We want to find the pressure at which Al3GaO6 (R3) has a density of 4.892 g/cm³, with a tolerance of 0.010 g/cm³. To do this, we run LDA calculations in GPAW at several settings. The calculations can only be run at the following settings: 0, 4, 8 and 12 GPa.

A first run at 0 GPa returns 4.696 g/cm³. The result so far is too low. Since pressure raises the density, the next setting should lie on the side that corrects this, so we ran 4 GPa, which gave 4.766 g/cm³. A straight line through the last two runs reaches the target at about 11.2 GPa. The nearest available setting is 12 GPa, which gives 4.898 g/cm³. That is close enough to the target of 4.892 g/cm³, and no further runs were needed. In total the search took three runs.